# Searching crystals of space group P-6m2 for a chosen bulk modulus

Our goal is a bulk modulus of 210 GPa, within 10 GPa, among 12 crystals of space group P-6m2. We compute the bulk modulus of one candidate after another with SevenNet-0 in SevenNet.

Previous calculations supply the mean nearest-neighbour distance for all candidates, which the table shows.

```
candidate    mean nearest-neighbour distance (Å)
La2ScGaO6                                 2.0907
AlCu4Si                                   2.4282
Zr4ZnGeC2                                 2.4697
ZrCo6Si3Ge3                               2.4179
TiCo2Ag                                   2.5665
VW2N3                                     2.1530
VMo2N3                                    2.1331
KMg4AsO3                                  2.1676
TaNb5N6                                   2.2176
VCr2N3                                    2.0497
Ba2AuPtAs2                                2.8892
Ta2W3C5                                   2.2227
```

The choice follows a trend seen in earlier results for crystals of space group P-6m2. Those with a larger mean nearest-neighbour distance mostly have a lower bulk modulus. For Zr4ZnGeC2, our first candidate, the bulk modulus is 117 GPa. That is too low, so we turn to a crystal with a smaller mean nearest-neighbour distance: Ta2W3C5, with 2.2227 Å. It gives 335 GPa. A linear estimate from the last two results points to a mean nearest-neighbour distance of about 2.3643 Å. We take ZrCo6Si3Ge3, at 2.4179 Å the closest remaining candidate, and obtain 204 GPa. That value matches the target, 210 GPa, and the search ends after three runs.